Which of these 16 crystals of space group Pm-3n has a lattice parameter a of 4.7191 Å, within 0.0200 Å? We calculate the lattice parameter a one candidate at a time with PBEsol in Quantum ESPRESSO. Here is the mean atomic mass of each candidate, which we already know:

```json
[
  {"candidate": "Ti3Cu", "mean atomic mass (u)": 52},
  {"candidate": "CoMo3", "mean atomic mass (u)": 87},
  {"candidate": "V3Ir", "mean atomic mass (u)": 86},
  {"candidate": "Nb3Ni", "mean atomic mass (u)": 84},
  {"candidate": "Ti3Hg", "mean atomic mass (u)": 86},
  {"candidate": "Ta3Sb", "mean atomic mass (u)": 166},
  {"candidate": "Ta3Au", "mean atomic mass (u)": 185},
  {"candidate": "Nb3Hg", "mean atomic mass (u)": 120},
  {"candidate": "Nb3Pt", "mean atomic mass (u)": 118},
  {"candidate": "V3Au", "mean atomic mass (u)": 87},
  {"candidate": "Zr3Hg", "mean atomic mass (u)": 119},
  {"candidate": "VSi3", "mean atomic mass (u)": 34},
  {"candidate": "Ru3As", "mean atomic mass (u)": 95},
  {"candidate": "Nb3Au", "mean atomic mass (u)": 119},
  {"candidate": "ReW3", "mean atomic mass (u)": 184},
  {"candidate": "ReMo3", "mean atomic mass (u)": 119}
]
```

In earlier results for crystals of space group Pm-3n, those with a higher mean atomic mass have tended to show a larger lattice parameter a, and we use that to choose the next candidate.

1. The search opens with Nb3Pt. Its lattice parameter a is 5.1256 Å.
2. The value is too high, so we went for VSi3, which has a lower mean atomic mass of 34 u. It gives 4.7184 Å.

So this is the crystal we were looking for, and the search ends after two runs.